CdSiP2 (I-42d): finding the strain along [110] under uniaxial stress that gives the wanted mean nearest-neighbour distance

At what strain along [110] under uniaxial stress does CdSiP2 (I-42d) get a mean nearest-neighbour distance of 2.3446 Å, within 0.0007 Å? Calculations with PET-OMat-S in UPET answer that. Settings other than -2.4, -1.6, -0.8 and 0 % could not be run, so only those values are covered.

Starting at -1.6 %, the result is 2.3398 Å.

So far the result is too low, and stretching a crystal usually moves its atoms apart. That points to 0 %, and running it gave 2.3491 Å.

Linearly, the last two runs point to about -0.77 %. I used -0.8 %, the nearest setting, and got 2.3443 Å.

That matches 2.3446 Å within tolerance, so the search is done.